## Searching crystals that contain indium for a wanted bulk modulus

The goal is to find, among 10 crystals that contain indium, one with a bulk modulus of 181.5 GPa to within 4.0 GPa. We compute the bulk modulus candidate by candidate, using PET-OMat-S in UPET 0.3.1.

Here is the formation energy for every candidate, taken from earlier calculations:

```
candidate	structure	formation energy (eV/atom)
In3B2As5	R3m	0.19
GaIn3Sb2As2	Pmm2	-0.16
Al2In4Sb3As3	P3m1	-0.18
TiAlInCu	P4mm	-0.19
ScAl6Ga3In2P12	P1	-0.51
InNi2Sb	Pmma	-0.19
YInN2	R-3m	-0.78
Sc3AlIn2N6	C2/m	-1.02
ScInN2	I-42d	-0.81
Ga3InSb4	R3m	-0.12
```

Going by earlier results for crystals that contain indium, those whose formation energy is higher mostly have a bulk modulus that is lower. That steers the next pick.

First up is YInN2, at 151.9 GPa.

The result lies below the target. The next candidate therefore has a lower formation energy, namely Sc3AlIn2N6 at -1.02 eV/atom, and gives 183.8 GPa.

This is the crystal that meets 181.5 GPa, and we stop.